Pressure needed to reach a target volume per atom in SbAsTe2S (R3m)

The task is to find the pressure at which SbAsTe2S (R3m) has a volume per atom of 25.4 Å³, to within 0.1 Å³. The calculations use r2SCAN+rVV10 in VASP. For this question, results exist at 0, 1, 2, 3 and 4 GPa only.

At 0 GPa, the starting point, the result is 27.7 Å³.

Because pressure lowers the volume per atom, a result that is too high tells us which side to search on. The next run uses 1 GPa and gives 26.9 Å³.

A linear estimate from the last two results puts the target near 2.9 GPa. We run the closest available setting, 3 GPa, and obtain 25.8 Å³.

Drawing a straight line through the last two points gives about 3.7 GPa for the target. The nearest setting we can use is 4 GPa. It gives 25.4 Å³.

Since this lies within the tolerance, the search is finished.